The band gap of HfSnO4 (R-3m) should come to 2.78 eV (tolerance 0.02 eV). The pressure is varied, and each setting is calculated with MS2 in VASP. Structures used here were first relaxed at the PBEsol level. The available settings are 0, 2.5, 5 and 7.5 GPa, and no others can be run.

The first setting tried is 0 GPa, which gives 2.56 eV. Too low on the first run, which already used an extreme setting. The remaining choices all lie on one side. Trying 2.5 GPa: 2.67 eV. On a linear estimate the target lies at about 5.0 GPa. The closest setting that can be run is 5 GPa: 2.77 eV. This meets the target of 2.78 eV. Search ends.